For TaNbN2 (C2/m), the aim is a volume per atom of 10.738 Å³, within 0.004 Å³. The strain along [100] under uniaxial stress is varied, and each setting is calculated with r2SCAN in VASP 6.6.1. Runs can be carried out at -2.4, -1.6, -0.8 and 0 %, and at no other setting.

Starting at 0 %, the calculation returns 10.817 Å³. Because stretching a crystal usually gives it more volume, the search can respond to a value that is too high in a definite way. It continues with -1.6 %. That run gives 10.764 Å³. Drawing a straight line through the two latest points places the target near -2.38 %. The run is made at -2.4 %, the nearest available setting, and gives 10.736 Å³. This meets the target of 10.738 Å³ within the tolerance. Three runs were needed in total.